## Finding a target change in volume per atom among point defects in crystals that contain sulfur

The target is a change in volume per atom of -0.620 %, with a tolerance of 0.100 %. The candidates are 14 point defects in crystals that contain sulfur. The change in volume per atom comes from SevenNet-0 calculations in SevenNet, one crystal at a time. The table lists the distance to the site's neighbours of each candidate, taken from earlier calculations.

| candidate | crystal structure | defect | mean distance to neighbours (Å) |
|---|---|---|---|
| Ga2SeS2 | I4_1md | Hg-doped, cell of 30 atoms | 2.6278 |
| CdS | wurtzite | P-doped, cell of 36 atoms | 2.5072 |
| MgCdSeS | Pmm2 | Sb-doped, cell of 24 atoms | 2.7770 |
| KS | P-62m | N-doped, cell of 36 atoms | 1.6973 |
| CdSbS2Br | C2/m | 16.7% Se | 2.6690 |
| Zn6SeS5 | P3m1 | Sb-doped, cell of 48 atoms | 2.5436 |
| MgZn2CdS4 | R3m | Ga-doped, cell of 32 atoms | 2.3656 |
| SnSeS | Imma | Bi-doped, cell of 24 atoms | 2.8632 |
| InTlP2S7 | C2 | 16.7% Ge | 2.2392 |
| Cd3Ni3S4 | Pm | 12.5% P | 2.1261 |
| Ga2In2SeS3 | Pm | Cd-doped, cell of 32 atoms | 2.6453 |
| Na2LiSc3S6 | P2/m | Sb-doped, cell of 24 atoms | 2.7959 |
| Zn2Cd3HgS6 | Cm | In-doped, cell of 36 atoms | 2.5086 |
| Cd6Se5S | R3 | Au-doped, cell of 24 atoms | 2.5594 |

Within point defects in crystals that contain sulfur, the change in volume per atom is mostly larger where the distance to the site's neighbours is larger. Earlier results show this trend. It guides which candidate comes next.

1. Starting with In-doped Zn2Cd3HgS6 gives 0.111 %.
2. This is too high. A crystal with a smaller distance to the site's neighbours is next: Ga-doped MgZn2CdS4, with 2.3656 Å. It gives 0.132 %.
3. The run for Ga-doped MgZn2CdS4 went the wrong way. The distance to the site's neighbours evidently does not settle the outcome by itself. Being too high, the result leads to InTlP2S7 with 16.7% Ge, a candidate with a smaller distance to the site's neighbours of 2.2392 Å. Its calculation gives 1.185 %.
4. InTlP2S7 with 16.7% Ge did not behave as the rule of thumb expects. Its result went further from the target. So the distance to the site's neighbours alone does not decide. With the value too high, the next choice is N-doped KS, which has a smaller distance to the site's neighbours of 1.6973 Å and gives -0.665 %.

The crystal meets the target. No further candidates are needed.